## Search among crystals that contain antimony for a target minimum direct gap

This search looked among 13 crystals that contain antimony for one with a minimum direct gap of 1.612 eV, within 0.100 eV. Candidates were calculated one after another using PW91 in GPAW 26.7.0. The structures used here had first been relaxed with PBEsol. The table below gives the known mean atomic mass of each candidate.

```
candidate,mean atomic mass (u)
AlGa2Sb3 (P6_3mc),88.6
Li2TaSbO6 (R-3),41.3
Li2NbSbO6 (R3),32.5
Ta3SbO10 (P4mm),58.9
K3Sb (Fm-3m),59.8
Al4SbAsP2 (Pmm2),45.8
Li2TaSbO6 (R3),41.3
InAlSb2 (Pmn2_1),96.3
SbO2 (C2/c),51.3
Al4Sb3P (Pmm2),63.0
Al3Sb2P (Cmc2_1),59.2
AlIn2Sb2P (Cm),88.5
LiZn3SbO6 (R-3c),38.3
```

The choice of the next candidate was guided by earlier results for crystals that contain antimony: in these, a higher mean atomic mass was mostly found together with a smaller minimum direct gap.

The first candidate was SbO2, with a minimum direct gap of 2.247 eV. The result was above the target, and the next candidate was chosen with a higher mean atomic mass. This was Al4Sb3P (63.0 u), which gave 0.677 eV. A linear estimate from the last two results placed the target near a mean atomic mass of 56.0 u. The closest remaining candidate was Ta3SbO10, at 58.9 u, which gave 1.704 eV. The search ended here, since this crystal was the one being looked for.